At which pressure does the effective electron mass of CaHfAl2O6 (Imm2) equal 1.120 mₑ, within 0.004 mₑ? Calculations with PBE in VASP settle it. Only 0, 4, 8 and 12 GPa can be used. Other settings are not available for runs.

The opening run uses 0 GPa. It yields 1.162 mₑ.

No setting lies past the one used first. That first value was too high. The search can therefore move in one direction only. It moves to 4 GPa, which gives 1.121 mₑ.

The target is met. The search ends here, after two runs.